Which of 14 crystals that contain niobium has a volume per atom of 15.60 Å³, within 0.30 Å³? We calculate the volume per atom with AM05 in VASP 6.6.1, one candidate at a time. The table gives the known mean atomic mass of every candidate.

| candidate | mean atomic mass (u) |
|---|---|
| Nb3W5 (R32) | 149.7 |
| NbNiSi (half-Heusler) | 59.9 |
| NbGaO4 (P-4m2) | 37.8 |
| Nb3Bi (Pm-3n) | 121.9 |
| Li2TaNbO6 (R3) | 38.4 |
| KNbO3 (cubic perovskite) | 36.0 |
| NbVCN (P3m1) | 42.5 |
| Nb2CS (P6_3/mmc) | 57.5 |
| NbP (I4_1md) | 61.9 |
| Ba2TiNbO6 (P4/mmm) | 51.1 |
| Ba2ZrNbO6 (P4/mmm) | 55.5 |
| TaNbS8 (P422) | 53.0 |
| HfNb2C3 (P-3m1) | 66.7 |
| Nb2VCN2 (Amm2) | 46.1 |

The choice is guided by earlier results for crystals that contain niobium, in which a higher mean atomic mass mostly goes with a larger volume per atom.

The first candidate is NbNiSi, and its volume per atom comes out as 14.77 Å³.

The result is too low. Going to a higher mean atomic mass leads us to NbP (mean atomic mass 61.9 u), with a result of 15.44 Å³.

This crystal meets the target within the tolerance, and no further candidates need to be checked.